Among 12 crystals of the CsCl type, a crystal is sought whose density lies within 0.200 g/cm³ of 7.719 g/cm³. The density is obtained candidate by candidate from BLYP calculations in the unnamed code.

The search can draw on the mean atomic mass, which is known for each candidate and listed below.

\begin{tabular}{lr}
\hline
candidate & mean atomic mass (u) \\
\hline
PbTe & 167 \\
RbBr & 83 \\
NaCl & 29 \\
TiNi & 53 \\
TiAl & 37 \\
TiPd & 77 \\
LiPb & 107 \\
KBr & 60 \\
OsSi & 109 \\
AlNi & 43 \\
SrCd & 100 \\
YHg & 145 \\
\hline
\end{tabular}

Within crystals of the CsCl type, earlier results suggest that the density is mostly higher where the mean atomic mass is higher. The candidates are chosen with this in mind.

The search started from TiNi, for which the calculated density is 6.275 g/cm³.

Since the value falls short of the target, the next candidate was chosen with a higher mean atomic mass. This is TiPd, at 77 u, and the result was 7.666 g/cm³.

This crystal is therefore the one sought, and the search is concluded after two runs.